Locating the biaxial strain in the (001) plane at which ZrTiSi2 (Pmn2_1) attains a given density

At which biaxial strain in the (001) plane does the density of ZrTiSi2 (Pmn2_1) come to 4.978 g/cm³, within 0.007 g/cm³? This was determined from PBE calculations performed in VASP 6.6.1. Runs are available at -1, -0.5, 0, +0.5 and +1 % and at no other settings.

The search started at +1 %, where the value obtained was 4.884 g/cm³. The current result was too low, and given that stretching a crystal usually lowers its density, the appropriate next setting was 0 %. This run returned 4.957 g/cm³. The last two results, joined by a straight line, point to about -0.29 %. A calculation at the nearest available setting, -0.5 %, gave 4.994 g/cm³. No setting met the tolerance. The target of 4.978 g/cm³ lies between the results for -0.5 % and 0 %, which are neighbouring settings, but neither result is close enough. The nearer of the two is -0.5 %, with 4.994 g/cm³, and linear interpolation between them places the target at about -0.28 %.